### The mean nearest-neighbour distance of RbF (rock salt) as a function of share of Rb replaced by Cs

The question for RbF (rock salt) is at which share of Rb replaced by Cs its mean nearest-neighbour distance reaches 3.01 Å, within 0.01 Å. We answer it with PET-MAD-S 1.6 calculations in UPET 0.3.1. The calculations can only be run at the following settings: 0, 25, 50, 75 and 100 %.

We start at 50 % and obtain 2.92 Å. The result is too low, but from one point we cannot yet see the direction. A second run at 75 % gives 2.97 Å. A straight line through the last two runs reaches the target at about 95 %. The nearest setting available is 100 %, which gives 3.01 Å. This agrees with the target within the tolerance, which concludes the search.